Choosing the share of Se replaced by S for a set volume per atom in Zn3CdTeSe3 (Pmm2)

The question is which share of Se replaced by S brings the volume per atom of Zn3CdTeSe3 (Pmm2) to 23.644 Å³ within 0.100 Å³. It is answered by runs with Stillinger-Weber in LAMMPS 22 Jul 2025. Runs are possible only at 0, 33.3, 66.7, 83.3 and 100 %.

The first run is at 100 % and gives 23.237 Å³. The first run used an end setting. Its result is too low. So the remaining candidates all lie on one side. The run at 83.3 % comes next. It yields 23.648 Å³. This lies within the tolerance. The search ends after two runs. For exactly 23.644 Å³, interpolation between the runs gives about 83.5 %.